### Searching crystals of space group Pmma for a target density

One at a time, 11 crystals of space group Pmma are calculated with PBEsol in VASP until one shows a density of 9.010 g/cm³, within 0.200 g/cm³.

The following table gives the known mean atomic mass of each candidate.

```json
[
  {"candidate": "CoPd", "mean atomic mass (u)": 82.7},
  {"candidate": "CaHfAl2O6", "mean atomic mass (u)": 36.9},
  {"candidate": "BaSrRu2O6", "mean atomic mass (u)": 52.3},
  {"candidate": "AgAuSn2", "mean atomic mass (u)": 135.6},
  {"candidate": "CoMo", "mean atomic mass (u)": 77.4},
  {"candidate": "MgZnCd2O4", "mean atomic mass (u)": 47.3},
  {"candidate": "ZrHfNb2W2", "mean atomic mass (u)": 137.2},
  {"candidate": "NbNi", "mean atomic mass (u)": 75.8},
  {"candidate": "ZrHfV2Re2", "mean atomic mass (u)": 124.0},
  {"candidate": "TiIn", "mean atomic mass (u)": 81.3},
  {"candidate": "MgPb", "mean atomic mass (u)": 115.8}
]
```

The choice is guided by earlier results for crystals of space group Pmma: in these, a higher mean atomic mass mostly comes with a higher density.

First comes MgZnCd2O4, with a density of 6.774 g/cm³.

Too low a result calls for a higher mean atomic mass, and CoPd, with 82.7 u, gives 10.832 g/cm³.

A straight line through the last two results puts the target at a mean atomic mass of about 66.8 u. Of those left, NbNi comes nearest (75.8 u), and it gives 9.140 g/cm³.

The crystal thus meets the target within the tolerance, and the search ended.